Which pressure brings the density of Al2CoNi (P4/mmm) to 6.27 g/cm³, give or take 0.01 g/cm³? The calculations below, done with EAM in LAMMPS 22 Jul 2025, settle it. Settings other than 0, 1.5, 3, 4.5 and 6 GPa could not be run, so only those values are covered.

The first run, at 0 GPa, gives 6.15 g/cm³. So far the result is too low, and pressure raises the density. That points to 3 GPa, and running it gave 6.26 g/cm³. Close enough: the result is within tolerance, and two runs were needed in total.